At which pressure does La2ScAlO6 (P4/mmm) attain a lattice parameter c of 7.7664 Å, within 0.0040 Å? MACE-MPA-0 calculations in MACE address this. Within this study, simulations are restricted to 0, 1.5, 3 and 4.5 GPa.

The first run, at 0 GPa, gives 7.8199 Å. At this stage the result is too high. It is known that pressure usually shortens the lattice parameters. The search therefore moves to 3 GPa, which yields 7.7781 Å. The linear estimate from the last two runs is about 3.8 GPa. At 4.5 GPa, nearest to it, the result is 7.7581 Å. For the target of 7.7664 Å, the two neighbouring settings 3 GPa and 4.5 GPa give results on either side, both outside the tolerance. Closest among them is 4.5 GPa, with 7.7581 Å. Drawing a straight line between the two results gives about 3.9 GPa.

Below, the runs appear in the order in which they were made.

| pressure (GPa) | c (Å) |
|---|---|
| 0 | 7.8199 |
| 3 | 7.7781 |
| 4.5 | 7.7581 |